Selecting from crystals that contain nitrogen by their formation energies

Among 11 crystals that contain nitrogen, we look for one whose formation energy comes to -1.300 eV/atom, allowing 0.020 eV/atom. The formation energy is obtained with PBEsol in Quantum ESPRESSO 7.5, candidate by candidate. Each candidate has a mean nearest-neighbour distance known from earlier calculations. These values appear in the following table.

| candidate | mean nearest-neighbour distance (Å) |
|---|---|
| ZrTaNb2N4 (R-3m) | 2.1917 |
| ZrTi2CN2 (P3m1) | 2.1544 |
| YAl2InN4 (I-4) | 1.9812 |
| Ga2AsN (P3m1) | 2.0913 |
| TiTaWN3 (P-62c) | 2.0440 |
| ZrVN2 (P-6m2) | 2.1261 |
| HfTi2CN2 (Immm) | 2.1575 |
| Sc3GaN4 (C2/m) | 2.1840 |
| Si5GeN8 (F-43m) | 1.8348 |
| ZrV4N5 (R-3m) | 2.0613 |
| Zr2HfCN2 (Imm2) | 2.2744 |

For crystals that contain nitrogen, earlier results link a larger mean nearest-neighbour distance to a lower formation energy in most cases. The choice of the next candidate follows this rule.

Calculated first, TiTaWN3 has a formation energy of -1.253 eV/atom.

Above the target as it is, this result calls for a crystal with a larger mean nearest-neighbour distance. The choice falls on ZrV4N5, with 2.0613 Å, which gives -1.294 eV/atom.

With this result inside the tolerance, the search among the crystals stops here.